**The pressure required for a set mean nearest-neighbour distance in CdAs2 (I4_122)**

Problem: find the pressure for which the mean nearest-neighbour distance of CdAs2 (I4_122) equals 2.5208 Å within a tolerance of 0.0020 Å. Calculations use PBEsol in VASP 6.6.1. Consider only 0, 1.5, 3 and 4.5 GPa, since runs at any other setting are not possible here.

A first calculation at 0 GPa gives 2.5328 Å.
The value so far is too high. Since pressure usually brings the atoms closer together, the next setting is 3 GPa. It gives 2.5096 Å.
From the last two runs, a linear estimate gives 1.6 GPa. The run at the nearest setting, 1.5 GPa, yields 2.5203 Å.
The value is accepted. In total, three runs were made.